Ge2SnO6 (C2): setting the formation energy through the choice of share of O replaced by S

The question is at which share of O replaced by S the formation energy of Ge2SnO6 (C2) reaches −1.3903 eV/atom, within 0.0900 eV/atom. I approached it with r2SCAN calculations in GPAW 26.7.0. No settings other than 0, 33.3, 66.7, 83.3 and 100 % can be used for the runs.

At 0 %, the calculation gives −1.6555 eV/atom.

Since the starting point was an extreme setting and the result was too low, the search can only move in one direction. The next candidate is 33.3 %, and it yields −1.2110 eV/atom.

Neither 0 % nor 33.3 % gives a result within the tolerance, although the target of −1.3903 eV/atom lies between their results and the two are neighbouring settings. The search therefore ends with no match. The better of the two is 33.3 %, at −1.2110 eV/atom, and a straight line between the results would meet the target near 20 %.